## Finding the pressure that gives Fe2SeS (P-6m2) the density I want

Which pressure brings the density of Fe2SeS (P-6m2) to 7.36 g/cm³, within 0.01 g/cm³, can be answered with LDA calculations in SIESTA, and that is what was done here. Only 0, 2, 4 and 6 GPa are available as settings for the runs.

The search begins at 6 GPa, which gives 7.50 g/cm³.

Because pressure raises the density, a result that is too high points toward 2 GPa. Running that setting gives 7.36 g/cm³.

That falls within the tolerance, so no further runs are needed.